Which of 12 crystals that contain lead had a mean nearest-neighbour distance of 2.73 Å, within 0.04 Å? To find out, we calculated the mean nearest-neighbour distance of one candidate at a time, using r2SCAN in VASP 6.6.1. Before starting, we collected the known mean atomic mass of each candidate in a table.

```json
[
  {"candidate": "Cs3CdPb2F9", "structure": "P-3m1", "mean atomic mass (u)": 73},
  {"candidate": "CdAg2Pb", "structure": "F-43m", "mean atomic mass (u)": 134},
  {"candidate": "MgPbTeSe", "structure": "R3m", "mean atomic mass (u)": 110},
  {"candidate": "CoNi3SiPb3", "structure": "Pm", "mean atomic mass (u)": 111},
  {"candidate": "SnPbTeS", "structure": "R3m", "mean atomic mass (u)": 121},
  {"candidate": "Si4Ge4PbC", "structure": "R3m", "mean atomic mass (u)": 62},
  {"candidate": "HgPbSe2", "structure": "I4/mcm", "mean atomic mass (u)": 141},
  {"candidate": "CaNbFePbO6", "structure": "F-43m", "mean atomic mass (u)": 49},
  {"candidate": "ScAlSnPbO6", "structure": "R3", "mean atomic mass (u)": 49},
  {"candidate": "Cd4PbSe2S3", "structure": "I4mm", "mean atomic mass (u)": 91},
  {"candidate": "Ba2NbPbO6", "structure": "P4/mmm", "mean atomic mass (u)": 67},
  {"candidate": "Ti2SnPb3O9", "structure": "Pmm2", "mean atomic mass (u)": 65}
]
```

Among crystals that contain lead, a higher mean atomic mass had mostly gone together with a larger mean nearest-neighbour distance in earlier results. This pattern helped us decide which candidate to try. Our first calculation was for HgPbSe2, which gave 2.86 Å. Too high. We moved to a crystal with a lower mean atomic mass and chose SnPbTeS, at 121 u. Its result was 2.99 Å. With SnPbTeS the value went the wrong way, even though the rule of thumb said otherwise. The mean atomic mass was clearly not the only factor. We kept searching. We were above the target. Following the rule of thumb, we tried Cd4PbSe2S3, whose mean atomic mass of 91 u is lower. The result was 2.70 Å. This crystal met the target of 2.73 Å within the tolerance, so we stopped.